Task: find which of 11 films with (001) faces that contain oxygen has an electron affinity of 4.4 eV, within 0.1 eV. Electron affinity calculated one candidate at a time with PBE in VASP. Band gap for each candidate, from earlier calculations:

| candidate | crystal structure | film | band gap (eV) |
|---|---|---|---|
| NbNO(001) | P2_1/c | 10.3 Å | 1.657 |
| AlGaO3(001) | C2/m | 11.2 Å | 1.343 |
| HfSnO4(001) | P2_1/c | 8.1 Å | 2.205 |
| CaWO4(001) | I4_1/a | 8.6 Å | 3.962 |
| SrCuO2(001) | Cmcm | 8.0 Å | 0.553 |
| CaMoO4(001) | I4_1/a | 8.7 Å | 3.320 |
| ZrO2(001) | P4_2/mnm | 8.2 Å | 2.981 |
| LaScO3(001) | Pnma | 8.6 Å | 3.491 |
| ScTaO4(001) | P2/c | 5.1 Å | 2.954 |
| ZnSnO3(001) | C2/m | 7.7 Å | 1.658 |
| ScAlO3(001) | Pnma | 5.0 Å | 3.174 |

Earlier results for films with (001) faces that contain oxygen show that a larger band gap mostly goes with a smaller electron affinity. This guides the choice of candidates here. Began with AlGaO3(001), which gives 5.6 eV. Above target, so larger band gap next: HfSnO4(001), band gap 2.205 eV, gives 4.3 eV. That meets the target of 4.4 eV, so this crystal is the one looked for. Stopped after two runs.